**Selection of crystals that contain sulfur by minimum direct gap**

To find which of 11 crystals that contain sulfur came to a minimum direct gap of 1.6 eV, within 0.1 eV, candidates were calculated singly in VASP with AM05. Structural relaxation had been done beforehand with r2SCAN. The following table gives the known mean atomic mass of each candidate.

| candidate | mean atomic mass (u) |
|---|---|
| Ba3In2S3O3 (Imm2) | 71.4 |
| Li3SbS4 (I-43m) | 33.9 |
| Sr2Au2SeSF2 (P4mm) | 89.8 |
| TaTlS3 (Pnma) | 96.3 |
| Cu3PS3 (R3c) | 45.4 |
| Pb3Se2S (Immm) | 135.3 |
| ZnS (P6_3mc) | 48.7 |
| AlGaCdTe2S2 (C2) | 75.5 |
| Cd4Te3S (Cm) | 108.1 |
| Au3PS3 (R3c) | 102.6 |
| TlAgS (Pnma) | 114.8 |

In earlier results for crystals that contain sulfur, those with a higher mean atomic mass tended to have a smaller minimum direct gap. Candidates were chosen with this in mind.

For the first candidate, TlAgS, the result was 0.4 eV.

A candidate with a lower mean atomic mass was needed because the result was too low. Ba3In2S3O3, with 71.4 u, gave 1.0 eV.

To raise the value, Cu3PS3 was calculated next, its mean atomic mass being 45.4 u and thus lower. The result was 1.6 eV.

After three runs, Cu3PS3 gave 1.6 eV, which met the target.